This search finds the biaxial strain in the (001) plane that brings the volume per atom of TaNbRu2 (P4/mmm) to 15.92 Å³, with a tolerance of 0.02 Å³. All runs were done with optB88-vdW in VASP 6.6.1. Keep in mind that the calculations are available at -1.6, -0.8, 0, +0.8 and +1.6 % and at no other settings.

At +0.8 %, the result is 16.22 Å³. At this point the result is too high. It is known that stretching a crystal usually gives it more volume. Following that, the next run uses 0 %, and the value there is 16.12 Å³.

Fitting a straight line to the last two runs gives about −1.60 %. The nearest available setting, −1.6 %, yields 15.92 Å³. That meets the target within the tolerance, which ends the search after three runs.